Which pressure brings the lattice parameter b of Al2GaInSb4 (Pmm2) to 8.77 Å, give or take 0.01 Å? The answer comes from PBEsol calculations in GPAW. Results are available for 0, 1, 2, 3 and 4 GPa, and nowhere in between.

Starting at 0 GPa gives a value of 8.82 Å. So far the result is too high, and pressure usually shortens the lattice parameters. This points to 1 GPa as the next setting. It gives 8.77 Å. Since this lies within the tolerance of the target, no further runs are needed.